HfN (rock salt): finding the right share of Hf replaced by V for a target density of states near the Fermi level

Take HfN (rock salt). Which share of Hf replaced by V gives it a density of states near the Fermi level of 0.30 states/eV per atom, to within 0.03 states/eV per atom? We'll find out by running LDA in VASP. The geometries here were relaxed with r2SCAN first. These calculations used them as they were. Runs are possible at 0, 25, 50, 75 and 100 %. That's the full list.

The first run is at 25 %, and it gives 0.49 states/eV per atom. That's too high. One run doesn't tell us which way to go. So we try 0 % next. It gives 0.31 states/eV per atom. Close enough to 0.30 states/eV per atom. We can stop.